This section determines the pressure at which Pt2SiGe (Pm) has a lattice parameter c of 11.962 Å, within 0.007 Å, using PET-MAD-S 1.6 in UPET. At present, runs can be set up at 0, 2, 4 and 6 GPa only.

Starting at 0 GPa, the calculation yields 12.055 Å. Because pressure usually shortens the lattice parameters, a value that is too high calls for a move toward 4 GPa. The run there gives 11.962 Å. The target of 11.962 Å is met within the tolerance, and no further runs are needed.